At which biaxial strain in the (001) plane does the minimum direct gap of InP (zinc blende) reach 1.11 eV, within 0.01 eV? This was determined with r2SCAN calculations in GPAW 26.7.0. All crystal structures were relaxed beforehand with PBEsol. At -1.2, 0, +1.2 and +2.4 %, and at no other setting, runs could be performed.

The search begins at 0 %, where the result is 1.09 eV. Because the value is too low and one point alone gives no direction, the next run is placed at +2.4 %. It yields 0.81 eV. Reversing direction after the last step, the calculation at -1.2 % gives 1.11 eV. That is close enough to 1.11 eV, and the search concludes after three runs.